The task is to find, among 9 crystals of space group P1, a crystal whose band gap is 0.4 eV to within 0.1 eV. The band gap is computed with MS2 in GPAW, one crystal after another. Each crystal structure was first relaxed with r2SCAN, and the calculations started from these geometries.

The following table gives the known mean atomic mass of each candidate.

| candidate | mean atomic mass (u) |
|---|---|
| Rb4B4Se5S7 | 50.22 |
| Ge2SnS4O2 | 47.13 |
| Al5Ga3In4As6P6 | 59.95 |
| Rb4B4Se9S3 | 59.60 |
| Al2Ga4As3P3 | 54.21 |
| Al2Ga4As5P | 61.54 |
| Rb8SiGeO8 | 50.69 |
| Al2CuAgTe4 | 91.97 |
| Al2Ga4AsP5 | 46.89 |

Among crystals of space group P1, a higher mean atomic mass has so far mostly gone with a smaller band gap. This guides the choice of the next candidate.

We start with Ge2SnS4O2 and obtain 1.9 eV. That is too high, so the next candidate has a higher mean atomic mass: Al2Ga4As5P, with 61.54 u. It gives 1.5 eV. The value exceeds the target. Next is Al2CuAgTe4, with a higher mean atomic mass, namely 91.97 u. The calculation gives 0.3 eV. This crystal matches the target of 0.4 eV, and the search ends after three runs.